## Adjusting the biaxial strain in the (0001) plane to reach a target density in GaInP2 (P3m1)

For GaInP2 (P3m1), a density of 4.29 g/cm³ is wanted, with a tolerance of 0.02 g/cm³. The biaxial strain in the (0001) plane is changed from run to run, and the density is calculated each time with PET-MAD-S 1.6 in UPET 0.3.1. The choice of settings is limited, since a run can be set up only at -2.4, -1.2, 0, +1.2 and +2.4 %.

The search is started at 0 %, where 4.46 g/cm³ is obtained.
The result obtained so far is too high. This can be corrected by using the fact that stretching a crystal usually lowers its density. On that basis +1.2 % is chosen, giving 4.37 g/cm³.
By a linear estimate through the last two points, about +2.3 % would be needed. The run is therefore made at +2.4 %, the nearest available setting, and gives 4.29 g/cm³.
The result is close enough to the target, 4.29 g/cm³, and no further runs are needed. In total, three runs were made.

In the following table, the runs are shown in the sequence in which they were made.

```
strain (%)	density (g/cm³)
0	4.46
1.2	4.37
2.4	4.29
```